Sought: the share of N replaced by C that gives TaNb4N5 (Amm2) a lattice parameter c of 5.27 Å, within 0.01 Å. All runs were made with PET-MAD-S 1.6 in UPET. No settings other than 0, 40, 60, 80 and 100 % were considered in the calculations.

The value obtained in the first run, at 60 %, is 5.23 Å. The result lies below the target. To find the direction, a second run is performed at 0 %, which yields 5.13 Å. A straight line through the last two runs reaches the target at about 84 %. The nearest available setting is 80 %, which gives 5.27 Å. The target 5.27 Å is thereby reached within the tolerance, and no further runs were made.